## Selection by elastic constant C33 among crystals that contain bromine

The search concerns which of 12 crystals that contain bromine has an elastic constant C33 of 88 GPa to within 2 GPa. Candidates are evaluated one by one using PBEsol in GPAW. Below, the candidates are given with the formation energy known from earlier calculations.

```
candidate             formation energy (eV/atom)
NaSn2AsBr2 (P-6m2)                       -0.7350
CsBa2AsBr2 (P-6m2)                       -1.6571
CuAgBr2 (P3m1)                           -0.3373
Tl2BrF (P4/mmm)                          -1.0745
BaNa2BrN (P4/mmm)                        -0.6981
Sr2AsBr (R-3m)                           -1.6445
Cs3I2Br (P4/mmm)                         -1.7782
KHfPBr2 (P-6m2)                          -1.2178
MgSn2Br6 (P-31m)                         -1.0952
KSn2AsBr2 (P-6m2)                        -0.7800
AlSnBrN2 (I-4m2)                         -0.2217
CsRbMg2I3Br3 (P-6m2)                     -1.6157
```

Candidates are selected on the basis that, for crystals that contain bromine, earlier results mostly link a higher formation energy with a higher elastic constant C33. For MgSn2Br6, chosen as the starting candidate, the elastic constant C33 is found to be 44 GPa. As the result is too low, BaNa2BrN is calculated next, its formation energy of -0.6981 eV/atom being higher. It yields 71 GPa. Linear estimation based on the last two results indicates a formation energy of roughly -0.4481 eV/atom. The candidate nearest to this, CuAgBr2 at -0.3373 eV/atom, results in 73 GPa. The result lies below the target, and the next candidate is therefore AlSnBrN2, whose formation energy is higher at -0.2217 eV/atom. A value of 253 GPa is obtained. The wanted crystal could not be located among the candidates examined. It is inferred from the results and the governing rule that its formation energy lies between -0.3373 eV/atom and -0.2217 eV/atom, a range in which no untried candidate is found. Across the four runs performed, the closest value, 73 GPa, was computed for CuAgBr2.